At which share of S replaced by Se does CdS (zinc blende) attain a density of 4.938 g/cm³ within 0.040 g/cm³? I address this question with r2SCAN in VASP 6.6.1. The settings available to me were 0, 25, 50, 75 and 100 %, and I have no results in between.

My first run, at 50 %, gives 5.127 g/cm³. The value lies above the target. With only one point I cannot tell the direction, so I try 0 % next and obtain 4.703 g/cm³. A straight line through the last two runs reaches the target at about 28 %. The nearest available setting is 25 %, which gives 4.923 g/cm³. The result agrees with 4.938 g/cm³ within the tolerance, which concluded the search. In total I made three runs.